# Matching a target minimum direct gap within a set of crystals that contain selenium

Calculations with rVV10 in the unnamed code, performed for one candidate at a time, were used to find which of 12 crystals that contain selenium has a minimum direct gap of 1.17 eV, within 0.04 eV. Each candidate's mean atomic mass, known in advance, appears in the table below.

| candidate | mean atomic mass (u) |
|---|---|
| PH2SeC8F3 (P-1) | 17.7 |
| PbAs2Te2Se2 (R-3m) | 110.0 |
| Mo2SeS3 (P3m1) | 61.2 |
| Ga2Se3 (Pnma) | 75.3 |
| ZrSnSeS3 (P3m1) | 64.2 |
| GeSnTeSe (Pm) | 99.5 |
| ScSbTe2Se (R3m) | 100.2 |
| GeSe2 (I-42d) | 76.9 |
| Ga4Se3S (Cm) | 68.5 |
| GeSe (wurtzite) | 75.8 |
| ZrHf2Se4S2 (Cm) | 92.0 |
| Pt2Sn2Se5S3 (Pm) | 93.2 |

Guided by earlier results for crystals that contain selenium, candidates were chosen on the basis that a higher mean atomic mass mostly goes with a smaller minimum direct gap among them.

Starting with Ga2Se3, we obtain a minimum direct gap of 0.73 eV. With the value below the target, we turned to Mo2SeS3, whose mean atomic mass is lower at 61.2 u, giving 1.14 eV. With this result within the tolerance, the crystal meets the target of 1.17 eV, and no further candidates were examined.